The aim is a crystal with a transverse speed of sound of 2.39 km/s, within 0.10 km/s, chosen from 12 crystals that contain tungsten. Candidates are calculated one by one with PET-OMat-S in UPET.

The following table gives the mean atomic mass of the candidates, which is known beforehand.

```
candidate        mean atomic mass (u)
WSi3O8 (C2/m)                    33.0
VWN2 (P3m1)                      65.7
TiCuW (P4/nmm)                   98.4
CrWMoC2 (R3m)                    71.2
Ta3WMo3 (R3m)                   144.9
Cu7W (Fm-3m)                     78.6
NbV2W (Heusler)                  94.7
Ta2W2CN3 (Imm2)                  98.0
TaWMoP3 (R3)                     92.3
CrWP2 (P3m1)                     74.4
Zr3WO8 (P-4m2)                   48.8
Ta2W3CN4 (Amm2)                  98.1
```

Earlier results tell me that, for crystals that contain tungsten, the transverse speed of sound mostly goes down when the mean atomic mass goes up. This guides which candidate I try next.

To begin, I calculate Ta2W2CN3 and obtain a transverse speed of sound of 3.72 km/s. The result is too high. The next candidate should have a higher mean atomic mass, so I take Ta3WMo3, with 144.9 u, and obtain 2.40 km/s. This is close enough to the target of 2.39 km/s, so I stop here with this crystal after two runs.